Finding the strain along [0001] under uniaxial stress that sets the mean nearest-neighbour distance of Hg3Te2Se (P3m1)

Goal: the strain along [0001] under uniaxial stress where Hg3Te2Se (P3m1)'s mean nearest-neighbour distance comes to 2.7301 Å, within 0.0005 Å. Calculations are done with PET-OMAD-S in UPET. We can run the calculation at -3.6, -2.4, -1.2 and 0 % only.

The first run is at 0 %. It gives 2.7370 Å. So far the value is too high. Since stretching a crystal usually moves its atoms apart, we move to -1.2 %. The result is 2.7336 Å. From the last two runs, a straight line puts the target at about -2.4 %. The nearest setting is -2.4 %. There we get 2.7304 Å. That is close enough. The search took three runs.